**Finding the biaxial strain in the (100) plane that gives Zr2Ti2Si3Ge (Pm) a chosen volume per atom**

For Zr2Ti2Si3Ge (Pm), we search for the biaxial strain in the (100) plane that gives a volume per atom of 16.313 Å³ within 0.040 Å³. The calculations use LDA in CP2K. The available settings are -1.2, 0, +1.2 and +2.4 %, and no others.

We start at 0 % and obtain 15.860 Å³. The value so far is too low. Since stretching a crystal usually gives it more volume, the next run moves to +1.2 %, which gives 16.097 Å³. A straight line through the two latest results crosses the target near +2.3 %. We therefore calculate at +2.4 %, the nearest setting, and get 16.339 Å³. With this value inside the tolerance, no further run is needed.

The runs described so far appear in the following table in the order of their completion.

| strain (%) | volume per atom (Å³) |
|---|---|
| 0 | 15.860 |
| 1.2 | 16.097 |
| 2.4 | 16.339 |